**Share of In replaced by Al as a handle on the volume per atom of InN (wurtzite)**

We look for the share of In replaced by Al that gives InN (wurtzite) a volume per atom of 10.5 Å³, within 0.2 Å³, using PBEsol calculations in Quantum ESPRESSO. Keep in mind that calculations are possible at 0, 25, 50, 87.5 and 100 % only.

We start at 87.5 % and obtain 11.0 Å³. The value is too high. One run alone does not tell the direction, so we try 50 % next and get 12.8 Å³.

From a linear estimate based on the last two runs, the target lies near 98 %. The closest setting we can use is 100 %, giving 10.5 Å³. With this, the result is within the tolerance and we stop after three runs.